The question was at which share of Cd replaced by Zn the density of CdCuAg (Imma) reached 9.61 g/cm³, within 0.05 g/cm³. I answered it with calculations using PBEsol in GPAW. Runs were possible at 0, 25, 50, 75 and 100 % and at no other settings.

At 50 %, the first result was 9.09 g/cm³.

This was too low. With only one result I could not tell which way to move, so the second run was at 0 %, giving 9.59 g/cm³.

The result was within the tolerance, which ended the search after two runs.